Sc2PBr3 (P4/mmm) and its lattice parameter c: a scan of share of Br replaced by Cl

To find the share of Br replaced by Cl giving Sc2PBr3 (P4/mmm) a lattice parameter c of 5.297 Å (tolerance 0.020 Å), a series of PET-MAD-S 1.6 calculations was carried out in UPET. Results can only be obtained for 0, 33.3, 66.7 and 100 %.

The search begins at 100 %, which gives 4.989 Å. A value below the target from the first run, taken at an end of the range, leaves only one direction open. Next in that direction is 33.3 %, with a result of 5.153 Å. Continuing in the same direction, the next run at 0 % gives 5.292 Å. That is close enough to the target of 5.297 Å, and the search stops after three runs.